A target mean nearest-neighbour distance among crystals that contain tin

Which of these 14 crystals that contain tin has a mean nearest-neighbour distance of 2.76 Å, within 0.02 Å? We calculate the mean nearest-neighbour distance one candidate at a time with PBE+D3(BJ) in VASP. For all candidates the mean atomic mass is known in advance:

| candidate | structure | mean atomic mass (u) |
|---|---|---|
| WSnSeS3 | Pm | 79.62 |
| ZnSnTeSe | R3m | 97.67 |
| WSnSeS3 | P3m1 | 79.62 |
| Re3SnSe4S4 | Pmm2 | 93.46 |
| TiSn3Se3S5 | Pm | 66.77 |
| MgCd2Sn3O6 | P4mm | 58.44 |
| ZnCdSn2O4 | P4mm | 59.90 |
| Zr2HfSnTe8 | P2/m | 125.04 |
| HfSn3SeS7 | Pm | 69.83 |
| PtSnSe2S2 | P2/m | 89.31 |
| HfSnSe3S | P3m1 | 94.36 |
| NbSnS4 | P3m1 | 56.64 |
| TiSn2Te3Se3 | P3m1 | 100.56 |
| TaSn4SeS9 | P3m1 | 68.22 |

Earlier results for crystals that contain tin show that those with a higher mean atomic mass mostly have a larger mean nearest-neighbour distance. We use this to choose the next candidate.

We start with Zr2HfSnTe8: 2.88 Å. Too high. We move to a lower mean atomic mass and take TiSn2Te3Se3, with 100.56 u, which gives 2.76 Å. So this crystal is the one we were looking for.